My aim is a crystal among 13 crystals of four elements with a minimum direct gap of 5.56 eV, give or take 0.20 eV. I run HSE06@PBE calculations in GPAW 26.7.0 for one candidate after another. The crystal structures used here had already been relaxed with PBEsol before I ran these calculations.

The mean atomic mass of each candidate is already known and is listed below.

| candidate | structure | mean atomic mass (u) |
|---|---|---|
| MgZn3Se2S2 | Amm2 | 55.31 |
| Cs2ZnSnI6 | P4/m | 121.13 |
| ZrSiGe2O8 | C2 | 32.71 |
| Al2GaIn2As5 | C2 | 72.79 |
| KLiI2O8 | R-3m | 35.65 |
| SiGeSn2O8 | P2/m | 38.84 |
| ZrHfPb2O6 | P4mm | 78.01 |
| Ca2NbBiO6 | Pmm2 | 47.80 |
| La8Se3S3N4 | Pm | 83.36 |
| AlGa2As2P | Pm | 57.87 |
| Ga3SbAsP | Cm | 72.80 |
| Ba2NaTlI6 | P4/mmm | 126.34 |
| YBi2ClO4 | P4/mmm | 75.79 |

To choose the next candidate, I relied on earlier results for crystals of four elements: in these, a higher mean atomic mass mostly comes with a smaller minimum direct gap. The first candidate is AlGa2As2P, with a minimum direct gap of 1.97 eV. The value is below the target. I therefore chose ZrSiGe2O8, with its lower mean atomic mass of 32.71 u, and got 6.32 eV. Drawing a straight line through the two latest results suggests a mean atomic mass of roughly 37.11 u. The closest remaining crystal is KLiI2O8, at 35.65 u, which yields 4.20 eV. After three runs, I have not found the crystal I was looking for. From the results so far and the rule behind the search, it should have a mean atomic mass between 32.71 u and 35.65 u, but none of the candidates I have not yet tried falls in that range. The closest result was that of ZrSiGe2O8, at 6.32 eV.